The goal is to find the biaxial strain in the (0001) plane at which the band gap of Si3N4 (P6_3/m) comes to 4.337 eV, give or take 0.020 eV. The tool for this is PBEsol, run in Quantum ESPRESSO 7.5. The calculations could be run only at -1, -0.5, 0, +0.5 and +1 %.

We start at +0.5 %. The result is 4.259 eV.

The value is too low. One run cannot tell us the direction, so we try -0.5 % next. The result is 4.086 eV.

Following a straight line through the last two points leads to about +0.95 %. The nearest setting on offer is +1 %, and it yields 4.331 eV.

This result is close enough to the target of 4.337 eV. The search is over after three runs.